Which of 11 crystals that contain phosphorus has an effective hole mass of 1.76 mₑ, within 0.06 mₑ? The effective hole mass is calculated with PBE+D3(BJ) in GPAW 26.7.0, one candidate at a time.

The table lists the band gap of each candidate from earlier calculations.

| candidate | structure | band gap (eV) |
|---|---|---|
| SnPBr | P3m1 | 0.440 |
| ScNbP2I2 | Pm | 0.560 |
| SiGeP2 | Cm | 0.337 |
| GaP | zinc blende | 1.649 |
| Si2AsP | Cm | 0.675 |
| Al2AsP | R3m | 1.349 |
| Al4SbAsP2 | Pmm2 | 0.537 |
| ZrPCl | P3m1 | 1.730 |
| AsPBr4N2 | Cm | 2.042 |
| Al2Ga3As4P | Cm | 1.228 |
| Al3Ga3Sb3As2P | P31m | 0.315 |

The choice is guided by earlier results. For crystals that contain phosphorus, a larger band gap mostly means a larger effective hole mass.

The search begins with SiGeP2. The result is 0.31 mₑ.

This is too low. The next candidate should have a larger band gap. ZrPCl, at 1.730 eV, gives 1.22 mₑ.

Too low. Next comes AsPBr4N2, whose band gap is larger at 2.042 eV. Its result is 1.89 mₑ.

The range from 1.730 eV to 2.042 eV is where the wanted band gap should lie. That range follows from the results so far and the rule that guided the search. It contains no untried candidate. The closest result was 1.89 mₑ, for AsPBr4N2. The search ends here without a match.